Here the task is to find the biaxial strain in the (001) plane that brings the in-plane stress of W3O8 (Cmmm) to 10.86 GPa, with a tolerance of 1.00 GPa. The runs are done with AM05 in SIESTA. My calculations are limited to the following settings: -1.5, -0.75, +0.75 and +1.5 %.

At −0.75 % I obtain −6.01 GPa. The value so far is too low. Since more stretching needs more tensile stress, I move to +1.5 %, which gives 10.24 GPa. This is close enough to the target of 10.86 GPa, and the search ends after two runs.